This section asks which pressure gives CuO (P4_2/mmc) a lattice parameter a of 2.93 Å, within 0.01 Å, and answers it with PBE calculations in VASP. Calculations can be done at 0, 2, 4, 6 and 8 GPa and at no other setting.

The first value, obtained at 0 GPa, is 2.95 Å. It is known that pressure usually shortens the lattice parameters. With the current value too high, the search continues at 4 GPa, which yields 2.91 Å. A straight line through the last two runs reaches the target at about 2.0 GPa. The nearest setting available is 2 GPa, which gives 2.93 Å. With this value the target of 2.93 Å is met, and no further run is needed.